Goal: the pressure at which the lattice parameter c of CsO (Immm) reaches 7.599 Å, within 0.020 Å. Calculations with PBE in GPAW 26.7.0 answer this. At present, runs can be done only at 0, 1, 2 and 4 GPa.

The first run, at 2 GPa, gives 7.478 Å. It is known that pressure usually shortens the lattice parameters. With the value too low, the next setting is 1 GPa, and it gives 7.548 Å.

By a straight line through the last two points, the target lies near 0.3 GPa. At 0 GPa, the closest available, the result is 7.647 Å. No setting meets the target. 0 GPa and 1 GPa are neighbours and bracket 7.599 Å, yet both miss the tolerance. Closest: 0 GPa, at 7.647 Å. Linear interpolation places the target near 0.5 GPa.